For InAs (zinc blende), a lattice parameter a of 6.1149 Å is targeted, with a tolerance of 0.0100 Å. The share of As replaced by P is varied, and each setting is calculated with MACE-MPA-0 in MACE. Each calculation must use one of the settings 0, 25, 50, 75 and 100 %. Settings outside this list are not available.

The search begins at 100 %, which gives 5.9792 Å. The first run was made at an extreme setting. Its result was too low. This left only the settings on one side as candidates. The next choice was 75 %, which gave 6.0271 Å.

The last two runs suggest, by a linear estimate, a setting of about 29 %. The closest available one is 25 %. It gives 6.1355 Å. The target lies between the results at 25 % and 75 %. The next run is therefore at 50 %, between the two. It gives 6.0793 Å. The target of 6.1149 Å lies between the results for 25 % and 50 %. These two settings are neighbours among those available. Neither result lies within the tolerance. The closer of the two is 25 %, with 6.1355 Å. A straight line between the two results reaches the target at about 34 %.